### Finding the pressure that gave AlBPN (P-6m2) a set volume per atom

Task: find the pressure at which the volume per atom of AlBPN (P-6m2) reached 14.05 Å³, within 0.08 Å³. Calculations were run with PBE+D3(BJ) in Quantum ESPRESSO 7.5. Runs were possible only at 0, 1, 2 and 4 GPa.

Started at 0 GPa. Result: 15.00 Å³. The value so far was too high. Since pressure lowers the volume per atom, the next run used 1 GPa, on the side this pointed to, and gave 14.43 Å³. The last two results, joined by a straight line, put the target near 1.7 GPa. The next run was at 2 GPa, the closest available, and gave 14.01 Å³. That met the target within the tolerance. The search was closed after three runs.